**Looking through crystals of space group Ama2 that contain sulfur for the right band gap**

The search ran over 11 crystals of space group Ama2 that contain sulfur, looking for a band gap of 1.474 eV within 0.070 eV. Candidates were calculated one after another with r2SCAN in VASP 6.6.1.

From earlier calculations we already had the formation energy of each candidate, listed below.

```
candidate	formation energy (eV/atom)
ZnAg2SnS4	-0.47
GaCuHg2S4	-0.44
CdAg2SnS4	-0.45
CuAg2AsS4	-0.10
GaInCdS4	-0.80
Cu2HgGeS4	-0.28
In2CdS4	-0.75
ZnIn2S4	-0.81
Ag2GePbS4	-0.41
Zn2GaAgS4	-0.76
LiHS	-0.89
```

The choice was guided by earlier results for crystals of space group Ama2 that contain sulfur, where those with a higher formation energy mostly had a smaller band gap.

1. The first candidate was ZnAg2SnS4, and its band gap came out as 0.458 eV.
2. It was too low, so we went for a crystal with a lower formation energy. That was In2CdS4, at -0.75 eV/atom, and it came out at 1.483 eV.

That matched 1.474 eV, which made this the crystal we had been after.